For YNbO4 (Cmmm), at which pressure does the density come to 5.19 g/cm³ within 0.01 g/cm³? This is settled by PBE calculations in Quantum ESPRESSO. For reference, the available settings are 0, 2.5, 5 and 7.5 GPa, and no others.

A first calculation at 2.5 GPa comes out at 5.12 g/cm³. 7.5 GPa was chosen next because pressure raises the density and the last value was too low. It comes out at 5.26 g/cm³.

The last two runs, joined by a straight line, point to roughly 5.0 GPa. Running at 5 GPa, the nearest available, gives 5.19 g/cm³. This meets the target of 5.19 g/cm³ to within the tolerance, and the search ends.

Full list of runs, earliest at the top:

| pressure (GPa) | density (g/cm³) |
|---|---|
| 2.5 | 5.12 |
| 7.5 | 5.26 |
| 5 | 5.19 |